So we have 9 crystals of three elements to pick from. Target density: 10.5 g/cm³, tolerance 0.2 g/cm³. Calculations are r2SCAN+SOC in the unnamed code, one crystal at a time.

For each candidate we already know the mean atomic mass. Here it is:

\begin{tabular}{lr}
\hline
candidate & mean atomic mass (u) \\
\hline
In2TeS2 (Cc) & 84 \\
Nb4V2C3 (P-3m1) & 57 \\
AlInC (half-Heusler) & 51 \\
TaSiGe (I4mm) & 94 \\
Zn6Te5Se (C2/m) & 92 \\
Mg2PtSn (P6\_3/mmc) & 91 \\
ZrTi3N4 (Cmmm) & 36 \\
Ti3Ru2W (P4/mmm) & 88 \\
In7Au4Pd (P-43m) & 142 \\
\hline
\end{tabular}

Earlier results for crystals of three elements show a pattern. Those with a higher mean atomic mass mostly have a higher density. We use that to pick the next candidate.

Let's begin with AlInC. We get 5.2 g/cm³.

That's below the target. We go for a higher mean atomic mass: In7Au4Pd, with 142 u. Result: 10.4 g/cm³.

That is close enough to 10.5 g/cm³. We are done after two runs.